## Tuning the maximum zone-centre phonon frequency without LO shift of Hf3TiS8 (single layer) by varying the biaxial strain in its plane

We sought the biaxial strain in its plane at which the maximum zone-centre phonon frequency without LO shift of Hf3TiS8 (single layer) reaches 351.45 cm⁻¹, within 0.70 cm⁻¹. The maximum zone-centre phonon frequency without LO shift was calculated with MACE-MPA-0+D3(BJ) in MACE 0.3.16. Only -2, -1, 0, +1 and +2 % are available as settings for the runs.

We started at 0 %. This gives 348.27 cm⁻¹. Since the result is too low, we tried −2 % to see the trend. It gives 355.02 cm⁻¹. A straight line through the last two runs points to about −0.9 %. The run at −1 %, the nearest setting, gives 351.62 cm⁻¹. This lies within the tolerance, which ends the search after three runs.